Using optB86b-vdW in VASP, we calculate the minimum direct gap of 14 crystals that contain carbon one at a time until one reaches 4.67 eV, within 0.10 eV. Each candidate's mean atomic mass is known already. These values are listed below.

| candidate | mean atomic mass (u) |
|---|---|
| SiC (P6_3/mmc) | 20.05 |
| SiC (wurtzite) | 20.05 |
| Al2CS (R3m) | 24.51 |
| GeC (P6_3/mmc) | 42.32 |
| SiSn3C4 (P-43m) | 54.03 |
| HfSiC2 (P6_3mc) | 57.65 |
| HfSiC2 (P3m1) | 57.65 |
| CO2 (Cmce) | 14.67 |
| TiSiC2 (P3m1) | 24.99 |
| H10C15O2 (P-1) | 8.23 |
| SiC (Cm) | 20.05 |
| ZrSiC2 (P6_3mc) | 35.83 |
| Li2CN2 (I4/mmm) | 10.78 |
| SiC2 (P-3m1) | 17.37 |

For crystals that contain carbon, earlier results indicate that the mean atomic mass and the minimum direct gap mostly move in opposite directions, with a higher mean atomic mass going with a smaller minimum direct gap. We let this guide the search.

Beginning with CO2, we find a minimum direct gap of 7.01 eV.

Since the result is above the target, we turn to a crystal with a higher mean atomic mass, namely ZrSiC2 (35.83 u). It gives 0.90 eV.

Taking the last two results as points on a straight line places the target at a mean atomic mass near 22.77 u. With 24.51 u, Al2CS is the nearest remaining candidate. It gives 1.79 eV.

That is too low, so the next candidate should have a lower mean atomic mass: SiC2, with 17.37 u, which gives 2.23 eV.

After four runs, the search stops without finding the crystal it was meant to find. The rule behind the search and the values obtained so far place the wanted mean atomic mass between 14.67 u and 17.37 u, but no remaining candidate has a mean atomic mass in that range. Of the crystals computed, CO2 came closest, with 7.01 eV.